For Ga2In2Se3S (P3m1), the biaxial strain in the (0001) plane that gives a band gap of 1.05 eV, within 0.02 eV, is sought with r2SCAN+D3(BJ) calculations in GPAW. The geometries come from an earlier relaxation with PBE+D3(BJ). The search is limited to runs at -1.5, -1, -0.5 and 0 %.

Starting at 0 % gives 0.82 eV. The first run used the extreme setting and gave a value that is too low, so only settings on one side remain. The next is -1 %, which gives 1.05 eV. The result lies within tolerance, and the search is complete after two runs.